The task here is to find the biaxial strain in the (0001) plane that brings the in-plane stress of Ni3IrSi8 (R-3m) to 4.905 GPa, with a tolerance of 0.600 GPa. The answer comes from calculations with PET-MAD-S 1.6 using UPET. Calculations are available only at the following settings: -2.4, -1.2, +1.2 and +2.4 %.

The search begins at -1.2 %, where the result is -3.562 GPa. The value so far is too low. Since more stretching needs more tensile stress, the next setting should lie on the side this indicates, so we try +2.4 %. It gives 5.076 GPa. That is close enough to 4.905 GPa, and the search stops after two runs.